Candidates from a set of 10 crystals that contain lead are calculated one at a time with AM05 in SIESTA, until one shows a minimum direct gap of 1.47 eV within 0.08 eV. For each candidate, the mean nearest-neighbour distance is known from earlier calculations and appears in the table below.

```
candidate          structure  mean nearest-neighbour distance (Å)
Rb2CdPbBr6            P4/mmm                                3.021
Mg3PbSe2S2              Cmmm                                2.707
ZnCdPbSe3               P3m1                                2.609
InPbI3                  Cmcm                                3.247
CsPbIF2               P4/mmm                                2.859
SnPbO3      cubic perovskite                                2.227
Pb2SeS                P4/mmm                                3.028
ZnPbF4                Cmc2_1                                2.099
Pb3Te2Se               P-3m1                                3.165
HfSnPb2O6               I4mm                                2.156
```

Earlier results for crystals that contain lead show that those with a larger mean nearest-neighbour distance mostly have a smaller minimum direct gap, and this trend guides the choice among the candidates.

The search begins with HfSnPb2O6, which yields 2.65 eV.

The value exceeds the target, and we choose ZnCdPbSe3, whose mean nearest-neighbour distance is larger at 2.609 Å. It gives 1.52 eV.

This crystal therefore matches the target of 1.47 eV, and the search stops after two runs.